Screening crystals of space group Cm for a target bulk modulus

Which of 16 crystals of space group Cm has a bulk modulus of 58.67 GPa, to within 5.00 GPa? To answer this, candidates are calculated one after another with PET-OMAD-S in UPET 0.3.1.

Values of the mean nearest-neighbour distance from earlier calculations are listed below for all candidates.

```
candidate,mean nearest-neighbour distance (Å)
MgCd3Te4,2.80
Cu2HgSiTeSeS2,2.31
Pt2SnPb7,2.86
MgCd5Te3Se2S,2.63
AlIn2As2N,2.18
Al8Cu4AgIr3,2.49
AlGa2In2P5,2.39
In2Sb2Te5Se,2.90
Al5InP6,2.38
Zn3CdTeSe2S,2.44
Cd6Te2Se3S,2.62
Cd4TeSe2S,2.60
CdHg3S4,2.53
ScGa5N6,1.95
VW3CN3,1.97
InB5As3N3,1.67
```

In earlier results for crystals of space group Cm, the crystals with a larger mean nearest-neighbour distance mostly have a lower bulk modulus. The search makes use of this.

For Al8Cu4AgIr3, the first candidate, the bulk modulus comes out as 137.02 GPa.

Since the result is too high, the search moves to a larger mean nearest-neighbour distance. The candidate In2Sb2Te5Se, whose mean nearest-neighbour distance is 2.90 Å, gives 35.44 GPa.

A linear estimate from the two latest results gives a mean nearest-neighbour distance of approximately 2.81 Å. Of the candidates not yet calculated, MgCd3Te4 lies nearest at 2.80 Å, and it yields 38.55 GPa.

This is too low, so a crystal with a smaller mean nearest-neighbour distance is taken next. The choice is Cd6Te2Se3S, with a mean nearest-neighbour distance of 2.62 Å, and it gives 47.81 GPa.

Since the result is too low, the search moves to a smaller mean nearest-neighbour distance. The candidate CdHg3S4, whose mean nearest-neighbour distance is 2.53 Å, gives 58.97 GPa.

It is thus the crystal that was sought, and the search ends here.